## Tuning the volume per atom of ScRu (CsCl type) by pressure

I need the pressure at which ScRu (CsCl type) has a volume per atom of 15.934 Å³, with a tolerance of 0.040 Å³. To find it I ran SevenNet-0 calculations in SevenNet at several settings. The settings open to me are 0, 2, 4, 6 and 8 GPa. Nothing in between can be run.

The first run, at 0 GPa, gives 16.584 Å³. It is known that pressure lowers the volume per atom. The value I have is too high, so I stepped to 4 GPa on the appropriate side and obtained 16.128 Å³. A linear estimate from the last two points puts the target near 5.7 GPa. I ran the closest setting, 6 GPa, and got 15.958 Å³. This is close enough to the target of 15.934 Å³, and the search ends after three runs.